Search over biaxial strain in the (001) plane for a target density in KLaSn2O6 (P4/mmm)

At what biaxial strain in the (001) plane does the density of KLaSn2O6 (P4/mmm) come to 6.187 g/cm³, within 0.010 g/cm³? To answer this, we carried out PBEsol calculations with Quantum ESPRESSO 7.5. Runs could be performed only at 0, +0.8, +1.6 and +2.4 %.

At 0 %, the first calculation yields 6.326 g/cm³. Our value is too high. We know that stretching a crystal usually lowers its density, so the next setting to try is +0.8 %, and it yields 6.255 g/cm³. Fitting a straight line to the last two points gives an estimate of about +1.57 %. The next run is at the nearest available setting, +1.6 %, and gives 6.184 g/cm³. This value is close enough to the target of 6.187 g/cm³, and no further runs are needed.